## Which of the crystals that contain boron has the wanted longitudinal speed of sound

The task is to find, among 15 crystals that contain boron, one whose longitudinal speed of sound is 5.6 km/s within 0.2 km/s. The longitudinal speed of sound comes from r2SCAN calculations in the unnamed code, run for one candidate at a time. For each candidate, the mean nearest-neighbour distance from earlier calculations is as follows.

```
candidate	mean nearest-neighbour distance (Å)
CaB6 (Pm-3m)	1.8666
WB (I4_1/amd)	2.1021
ZrHfSiB (P4/mmm)	2.5648
AlB2SbAsP (Cm)	2.1506
Ta2VB6 (R-3m)	1.9567
AlGaBSb3 (Imm2)	2.5057
GaBP2 (P3m1)	2.0833
NbB2 (P6/mmm)	2.0081
Co8BC3 (C2/m)	1.8904
InBSbP (R3m)	2.1995
Mo2BAs (P-6m2)	2.3534
ThWB4 (Cmmm)	2.0602
BaB6 (Pm-3m)	1.9540
ScAlInBP4 (Cm)	2.2239
LuYB4C4 (P4/m)	1.7430
```

Among crystals that contain boron, a larger mean nearest-neighbour distance has mostly gone with a lower longitudinal speed of sound in earlier results, so the next candidate is chosen accordingly.

Starting with ScAlInBP4, the calculated longitudinal speed of sound is 6.0 km/s.

The last result lies above the target. Going to a larger mean nearest-neighbour distance, the choice is Mo2BAs with 2.3534 Å, giving 6.9 km/s.

The result for Mo2BAs moved away from the target, against the rule of thumb, so the mean nearest-neighbour distance is not all that matters here. The search goes on. To bring the value down, the next candidate has a larger mean nearest-neighbour distance: ZrHfSiB (2.5648 Å). The result is 5.6 km/s.

That is within the tolerance, so this crystal is the one being looked for.